**Which of the crystals that contain gallium has the wanted longitudinal speed of sound**

Target: a longitudinal speed of sound of 4.562 km/s, within 0.200 km/s. Candidates: 12 crystals that contain gallium. Each is calculated in turn with AM05 in SIESTA 5.4.2.

The table lists the volume per atom of each candidate, taken from earlier calculations.

```
candidate	structure	volume per atom (Å³)
AlGaInAs3	P3m1	24.941
GaCuO2	R-3m	11.020
AlGaIn2Sb4	P-42m	32.297
GaAs	wurtzite	23.201
GaN	wurtzite	11.504
GaBN2	P-4m2	8.432
GaBP2	P-4m2	15.704
Ga2InSb3	Imm2	31.090
GaB3P4	P-43m	13.721
GaP	zinc blende	20.483
YGaN2	P-4m2	14.651
GaSb	wurtzite	29.241
```

Earlier results for crystals that contain gallium suggest that a larger volume per atom usually comes with a lower longitudinal speed of sound. The search uses this.

The search starts with GaBN2, which gives 9.694 km/s.

The result exceeds the target, so a crystal with a larger volume per atom follows. GaSb, with 29.241 Å³, gives 4.094 km/s.

A straight line through the last two results puts the target at a volume per atom of about 27.502 Å³. AlGaInAs3 comes nearest among those left, at 24.941 Å³, and gives 4.789 km/s.

The search ends here without a match. Going by the results so far and the search rule, the wanted crystal should have a volume per atom between 24.941 Å³ and 29.241 Å³. None of the untried candidates falls in that range. The closest result was that of AlGaInAs3, at 4.789 km/s.